Out of 9 films with (010) faces that contain tellurium we seek one whose ionisation energy is 5.01 eV to within 0.02 eV, computing the ionisation energy for one candidate at a time with PBEsol in the unnamed code. For each candidate, the table lists the mean nearest-neighbour distance obtained in earlier calculations.

```json
[
  {"candidate": "ZnHg3Te2Se2(010)", "crystal structure": "Cm", "film": "6.6 Å", "mean nearest-neighbour distance (Å)": 2.5656},
  {"candidate": "Bi2Sb2Te5S(010)", "crystal structure": "Cm", "film": "4.3 Å", "mean nearest-neighbour distance (Å)": 2.7058},
  {"candidate": "K2BiSbTe4(010)", "crystal structure": "C2/m", "film": "6.7 Å", "mean nearest-neighbour distance (Å)": 3.1380},
  {"candidate": "Ge3Sn3Te3SeS2(010)", "crystal structure": "Cm", "film": "6.2 Å", "mean nearest-neighbour distance (Å)": 2.5719},
  {"candidate": "Ga2In2Te5S(010)", "crystal structure": "Cm", "film": "4.2 Å", "mean nearest-neighbour distance (Å)": 2.5520},
  {"candidate": "Ag2SiTe3(010)", "crystal structure": "Cmc2_1", "film": "7.6 Å", "mean nearest-neighbour distance (Å)": 2.5559},
  {"candidate": "Ag2GeTeS2(010)", "crystal structure": "Imm2", "film": "11.9 Å", "mean nearest-neighbour distance (Å)": 2.3581},
  {"candidate": "Ag2SnTe2Se(010)", "crystal structure": "Cmc2_1", "film": "13.4 Å", "mean nearest-neighbour distance (Å)": 2.6391},
  {"candidate": "RuTeSe(010)", "crystal structure": "Pmn2_1", "film": "18.5 Å", "mean nearest-neighbour distance (Å)": 2.4780}
]
```

For films with (010) faces that contain tellurium, earlier results suggest that the mean nearest-neighbour distance and the ionisation energy mostly move in opposite directions. Candidates with a larger mean nearest-neighbour distance are therefore expected to have a lower ionisation energy.

We start with Ag2SnTe2Se(010). Its ionisation energy comes out as 4.81 eV. Since the value is too low, the next crystal should have a smaller mean nearest-neighbour distance. The choice is Ag2SiTe3(010), at 2.5559 Å, and it yields 5.00 eV. This crystal is the one that was looked for, so the search ends here.